We seek the share of Te replaced by S at which AgInTe2 (I-42d) has a band gap of 0.81 eV, to within 0.01 eV. The answer comes from r2SCAN calculations run in VASP. Calculations are available only at 0, 25, 50, 75 and 100 %.

The initial run is made at 25 % and gives 0.57 eV. The target lies above this value. A second run at 50 % is needed to see which way the value moves. It returns 0.68 eV. A straight line through the last two runs reaches the target at about 80 %. The nearest available setting is 75 %, which gives 0.73 eV. The last step went the right way but not far enough. The next run is at 100 %, further on. It gives 0.81 eV. This result is within the tolerance. No further run is needed.